### Identification of a crystal with a prescribed maximum zone-centre phonon frequency without LO shift among crystals that contain cobalt

To identify which of 11 crystals that contain cobalt reaches a maximum zone-centre phonon frequency without LO shift of 220.12 cm⁻¹ within 8.00 cm⁻¹, the maximum zone-centre phonon frequency without LO shift is calculated candidate by candidate with PBEsol as implemented in CP2K 2026.2.

The following table lists the candidates together with their bulk modulus, taken from earlier calculations.

```
candidate,structure,bulk modulus (GPa)
TaCo2Ir,P4/mmm,298
TiCoSi,half-Heusler,174
NbCoSi,half-Heusler,208
TaCoIrRu,Pmmm,313
CoSi,P2_13,234
NbCoIrRu,Pmmm,302
NbCo2Ru,P4/mmm,279
LiCo2Sn,Heusler,133
VCoSn,half-Heusler,157
TaCoSi,half-Heusler,221
Al2CoRu,P4/mmm,198
```

Earlier results indicate that, within crystals that contain cobalt, the maximum zone-centre phonon frequency without LO shift mostly falls as the bulk modulus rises: those with a higher bulk modulus have a lower maximum zone-centre phonon frequency without LO shift. The search was directed on this basis.

1. A value of 442.25 cm⁻¹ is found for the first candidate, CoSi.
2. The value is too high, and TaCoIrRu, having a higher bulk modulus of 313 GPa, is therefore examined. It gives 216.64 cm⁻¹.

This crystal is therefore the one that was sought, and the search was concluded after two runs.